The aim is to find the pressure at which Sr2HfPbO6 (Fm-3m) has a mean nearest-neighbour distance of 2.223 Å (within 0.001 Å), using r2SCAN calculations carried out with VASP. Runs are restricted to 0, 1.5, 3 and 4.5 GPa.

At 0 GPa, the initial value is 2.230 Å. So far the result is too high, and pressure usually brings the atoms closer together. The search therefore moves to 3 GPa, where the value is 2.217 Å. Joining the last two runs by a straight line gives an estimate of about 1.6 GPa, and the closest setting that can be used, 1.5 GPa, gives 2.223 Å. This lies within the tolerance, so the search ends here.